The task is to find the biaxial strain in the (001) plane at which V3B2 (P4/mbm) has a density of 6.09 g/cm³, within 0.01 g/cm³. The runs use vdW-DF3-opt2 in Quantum ESPRESSO 7.5. The setting must be one of -1.6, -0.8, 0, +0.8 and +1.6 %, as no other runs are possible.

The first run, at 0 %, gives 5.96 g/cm³. Next step: -0.8 %, chosen because the value is too low and stretching a crystal usually lowers its density. This run gives 6.02 g/cm³. Drawing a straight line through the last two results puts the target at about -1.73 %, so -1.6 % is run next and gives 6.09 g/cm³. Here the result meets the target of 6.09 g/cm³ within the tolerance, and the search is finished.

Below is a summary of all runs, kept in the order in which they were performed.

```
strain (%)  density (g/cm³)
0                      5.96
-0.8                   6.02
-1.6                   6.09
```